At which number of layers does the band gap of CaCdI4 (P2/m) come to 2.355 eV, within 0.004 eV? We answer this with PBE+D3(BJ) calculations in the unnamed code. Calculations are available only at 1, 2, 3 and 4 layers.

The first run, at 2 layers, gives 2.389 eV. A single run leaves the direction open, and the value is above the target. We therefore calculate at 1 layer as well and obtain 2.458 eV.

We reverse direction to 3 layers, since the previous step led away from the target. This gives 2.367 eV. The change went the right way but fell short. Continuing to 4 layers gives 2.357 eV. With this, the search for 2.355 eV is complete after four runs.